We search 8 crystals of space group R-3 for an elastic constant C11 of 194 GPa, within 5 GPa. Each candidate is calculated in turn with PET-OMAD-S in UPET 0.3.1.

Earlier calculations provide the volume per atom for all candidates. They are listed here.

\begin{tabular}{lr}
\hline
candidate & volume per atom (Å³) \\
\hline
TaNbAl10 & 15.9 \\
MgGeSe3 & 22.2 \\
CuAg5Sn6 & 21.8 \\
MgSnO3 & 11.3 \\
CaMgC2O6 & 10.6 \\
NaNbO3 & 12.9 \\
CdPdF6 & 13.7 \\
AlInS3 & 19.4 \\
\hline
\end{tabular}

Among crystals of space group R-3, earlier results link a larger volume per atom to a lower elastic constant C11 in most cases. We use this to choose. A first calculation on TaNbAl10 gives 183 GPa. This is too low. A crystal with a smaller volume per atom is next: CdPdF6, with 13.7 Å³. It gives 44 GPa. The result for CdPdF6 moved away from the target, against the rule of thumb. The volume per atom is not all that counts. The search continues. To bring the value up, a crystal with a smaller volume per atom is chosen. This is MgSnO3 (11.3 Å³), which gives 283 GPa. Linear estimate: a volume per atom of about 12.2 Å³. Nearest candidate left: NaNbO3, with 12.9 Å³. Result: 193 GPa. This crystal matches the target. No further candidates are needed.